# Locating a crystal with a chosen maximum zone-centre phonon frequency without LO shift among crystals that contain magnesium

We look for a crystal among 10 crystals that contain magnesium whose maximum zone-centre phonon frequency without LO shift is 603.5 cm⁻¹, to within 10.0 cm⁻¹. Each candidate is calculated separately with r2SCAN, using the unnamed code.

Earlier calculations already give the mean nearest-neighbour distance for every candidate. These values are collected in the following table.

| candidate | structure | mean nearest-neighbour distance (Å) |
|---|---|---|
| MgCdPb2P4 | I-4 | 2.568 |
| Mg2AlAgSe4 | I-42m | 2.474 |
| MgCd4Te3Se2 | R3m | 2.706 |
| MgHg4Te5 | I-4m2 | 2.831 |
| MgAu | CsCl type | 2.832 |
| Mg2AgPd | P4/mmm | 2.770 |
| MgZn2O3 | Cmc2_1 | 1.967 |
| Mg2Ni3B | R-3m | 2.315 |
| Mg2Cd2TeS3 | R3m | 2.520 |
| Li2Mg | cubic Laves | 2.929 |

Previous results for crystals that contain magnesium suggest a rule we can use here: a larger mean nearest-neighbour distance mostly comes with a lower maximum zone-centre phonon frequency without LO shift. We pick candidates accordingly.

The first candidate is Mg2Cd2TeS3. Its maximum zone-centre phonon frequency without LO shift comes out as 366.9 cm⁻¹. Too low. The next candidate should have a smaller mean nearest-neighbour distance, so we take MgZn2O3, whose mean nearest-neighbour distance is 1.967 Å. Result: 606.6 cm⁻¹. This value matches the target of 603.5 cm⁻¹, so the crystal is the one sought, and we stop here.